# Finding the biaxial strain in the (010) plane that gives Si5Ge6Sn (C2) a chosen mean nearest-neighbour distance

Which biaxial strain in the (010) plane gives Si5Ge6Sn (C2) a mean nearest-neighbour distance of 2.4665 Å, within 0.0020 Å? This is found by calculation, with PBE in VASP 6.6.1. The choice is restricted to -2, -1, 0, +1 and +2 %.

The search begins at -1 %, which gives 2.4360 Å. The value so far is too low. Since stretching a crystal usually moves its atoms apart, the next setting is +1 %, on the side this points to. It gives 2.4566 Å. A straight line through the two latest points meets the target at roughly +2.0 %. Next is +2 %, the nearest available, giving 2.4665 Å. This is close enough, and the search ends.